**Which biaxial strain in the (0001) plane gives ZnCdSe2 (R3m) the wanted density**

Here is how I found the biaxial strain in the (0001) plane at which ZnCdSe2 (R3m) has a density of 5.582 g/cm³, to within 0.010 g/cm³. All runs were done with PET-OMAD-S+D3(BJ) in UPET. The settings open to us are 0, +1, +2 and +3 %, and no other values can be run.

To begin with I tried +1 %, which gave 5.649 g/cm³.

Since the value was too high and stretching a crystal usually lowers its density, the sensible next step was +2 %. It gave 5.583 g/cm³. Since this lies within the tolerance, the search was complete after two runs.